# Matching a target density across crystals of space group P4/nmm

We search 9 crystals of space group P4/nmm for one with a density of 9.83 g/cm³, within 0.20 g/cm³, and calculate each candidate in turn with PET-OMAD-S in UPET 0.3.1. The known mean atomic mass of every candidate appears in the following table.

```
candidate  mean atomic mass (u)
CaBe2Ge2                     41
SrIF                         78
SrBrF                        62
TiPbN2                       71
CaZnSbF                      62
ZrAgSi2                      64
SrClF                        47
CuMo                         80
PdMoGe                       92
```

We choose candidates using a trend from earlier results for crystals of space group P4/nmm: where the mean atomic mass is higher, the density is mostly higher.

We start with SrIF, which gives 4.92 g/cm³.

This is too low, so we move to a crystal with a higher mean atomic mass: PdMoGe, with 92 u. It gives 9.86 g/cm³.

This crystal matches the target of 9.83 g/cm³, and the search ends.